### Control of volume per atom in Sr2TaRuO6 (P4/mmm) by strain along [110] under uniaxial stress

For Sr2TaRuO6 (P4/mmm), the strain along [110] under uniaxial stress is varied until the calculated volume per atom equals 13.13 Å³ within 0.01 Å³. All runs use SevenNet-l3i5 in SevenNet 0.13.0. Only the following settings can be evaluated: 0, +0.75, +1.5 and +2.25 %.

The starting point is +1.5 %. The result there is 13.16 Å³.

The value so far is too high. Since stretching a crystal usually gives it more volume, the next run uses +0.75 %, which gives 13.13 Å³.

This meets the tolerance, and the search is complete after two runs.